For Cu3SbSe4 (I-42m), the biaxial strain in the plane normal to [001] is varied until the calculated shortest interatomic distance equals 2.364 Å within 0.001 Å. All runs use PBEsol in the unnamed code. Only the following settings can be evaluated: -3, -2.25, -1.5, -0.75 and 0 %.

The first run, at -3 %, gives 2.359 Å. The value so far is too low. Since stretching a crystal usually moves its atoms apart, the next run uses -1.5 %, which gives 2.365 Å. The result is close enough to the target, and the search stops after two runs. Interpolated between the runs, the setting for exactly 2.364 Å is about -1.750 %.